The search covers 13 crystals that contain magnesium, looking for a formation energy of -0.9247 eV/atom within 0.1000 eV/atom. I calculated the formation energy for one candidate at a time, with PBEsol in VASP.

From earlier calculations, the volume per atom of each candidate is already known:

\begin{tabular}{lrr}
\hline
candidate & structure & volume per atom (Å³) \\
\hline
Mg5ZnHg4Te6S4 & Pm & 29.2 \\
MgZnAsF & P3m1 & 20.3 \\
Mg2Cu2SnSb & P-4m2 & 19.4 \\
Mg5Zn3TeSeS6 & Cm & 22.8 \\
MgZnAl2Ga2O8 & Imm2 & 10.0 \\
Mg4SiGe2SnO12 & P1 & 11.0 \\
Mg3Cd3SeS5 & Cm & 24.2 \\
MgAlPO5 & P2\_1/c & 12.5 \\
Mg2Cd2Te3Se & Pmmm & 25.3 \\
Mg3Zn3Hg4Te6S4 & Pm & 28.3 \\
MgWO4 & P2/c & 11.0 \\
Mg5In & R32 & 22.3 \\
Mg4HfSnO8 & P2/m & 11.2 \\
\hline
\end{tabular}

Earlier results for crystals that contain magnesium show that those with a larger volume per atom mostly have a higher formation energy. That gives a sensible way to choose which candidate to try.

Starting with Mg4HfSnO8, the calculated formation energy is -2.7261 eV/atom.

The value is too low. Going to a larger volume per atom leads to Mg3Cd3SeS5 at 24.2 Å³, which gives -0.9880 eV/atom.

That is close enough to -0.9247 eV/atom, so the search stops with this crystal.